13 crystals of space group P3m1 are candidates. Goal: density of states near the Fermi level 0.459 states/eV per atom within 0.030 states/eV per atom. The density of states near the Fermi level of each is computed in turn with PBE in VASP.

For each candidate, the volume per atom is already available from earlier calculations. Values are listed below.

```
candidate	volume per atom (Å³)
NaNbO2	11.68
AlGa3Sb3P	27.76
Co2Ni2SiGe	11.28
AlGa3As2N2	17.25
Ga2SbP	25.29
V4MoAs4C	14.06
Al2Ga2SbN3	15.15
AlGa3Sb3N	25.55
Fe2NiCu	11.65
Li3Mg5	21.80
Ge2SnPb3	35.52
AlGa3Sb3As	28.51
AlInSb2N4	16.17
```

The choice relies on earlier results for crystals of space group P3m1: where the volume per atom is larger, the density of states near the Fermi level is mostly lower.

1. Starting with AlGa3Sb3P, the calculation gives 0.059 states/eV per atom.
2. That is too low. Next comes a crystal with a smaller volume per atom: Al2Ga2SbN3, at 15.15 Å³. It gives 0.145 states/eV per atom.
3. Below target. Co2Ni2SiGe, whose volume per atom is smaller at 11.28 Å³, gives 0.763 states/eV per atom.
4. From a straight line through the last two points, the target corresponds to a volume per atom of about 13.18 Å³. V4MoAs4C, at 14.06 Å³, comes nearest among those left and yields 0.501 states/eV per atom.

No remaining candidate has a volume per atom between 14.06 Å³ and 15.15 Å³, the range implied by the results so far and by the search rule. The search therefore ends without a match. Closest value: 0.501 states/eV per atom, for V4MoAs4C.